## A numerical search through crystals of three elements for a wanted density

Aim: a crystal among 15 crystals of three elements with a density of 7.60 g/cm³, within 0.30 g/cm³. Method: LDA in SIESTA, one candidate at a time. The table lists the known mean atomic mass of each candidate.

```
candidate         mean atomic mass (u)
Y3BiCl12 (Im-3m)                  56.3
Ti6BC3 (Amm2)                     33.4
SrHCl (P4/nmm)                    41.4
TiMoGe (R3m)                      72.1
Sr3SbN (Pm-3m)                    79.7
BaPbO3 (Imma)                     78.5
Ga3BiP2 (I-4m2)                   80.0
WSnO4 (Pnna)                      61.1
ZnCd3S4 (Cm)                      66.4
Si3Ge2C (Cmc2_1)                  40.3
Mg3ZnO4 (P-6m2)                   25.3
TaNbO5 (C2/m)                     50.6
ZrW2S6 (P3m1)                     72.4
InAu3Sn4 (P-3m1)                 147.6
CoAu2Sn (P4mm)                   142.9
```

Guide for the search: among crystals of three elements, earlier results show that a higher mean atomic mass mostly comes with a higher density.

For the first candidate, CoAu2Sn, the result is 14.62 g/cm³. The last value is too high. I continue with WSnO4, whose mean atomic mass of 61.1 u is lower, and get 7.75 g/cm³. This crystal is the one I was looking for, so the search ends here.